Using PET-OMat-S in UPET 0.3.1, we calculate the elastic constant C33 of 10 crystals that contain titanium one by one until one comes within 10.0 GPa of 251.0 GPa. Earlier calculations give the mean nearest-neighbour distance for each candidate:

| candidate | mean nearest-neighbour distance (Å) |
|---|---|
| TiAs (P6_3/mmc) | 2.567 |
| ZrTi2N3 (I4/mmm) | 2.108 |
| TiCrC2 (P4/mmm) | 2.107 |
| TiNbC (P3m1) | 2.155 |
| Ti3TaCo8 (R3m) | 2.478 |
| Ti2TaC2N (P-3m1) | 2.168 |
| TiAlAg (P6_3/mmc) | 2.688 |
| TiSn3Te4S4 (R3m) | 2.645 |
| Ti2V2CN (I-4m2) | 1.998 |
| TiVN2 (P4/mmm) | 2.095 |

Earlier results for crystals that contain titanium show that those with a larger mean nearest-neighbour distance mostly have a lower elastic constant C33. We use that to pick the next candidate. We start with TiVN2, which gives 545.9 GPa. The result is above the target, so we move to a larger mean nearest-neighbour distance and try TiAs, at 2.567 Å. It gives 192.2 GPa. A linear estimate based on the last two results lands at a mean nearest-neighbour distance of about 2.489 Å. The nearest remaining candidate, Ti3TaCo8 (2.478 Å), gives 341.4 GPa. The search ends here. From the numbers so far and the rule guiding the search, the crystal we want needs a mean nearest-neighbour distance somewhere between 2.478 Å and 2.567 Å. None of the candidates still untested falls in that range, so we are stopping. The best we saw was TiAs, with 192.2 GPa.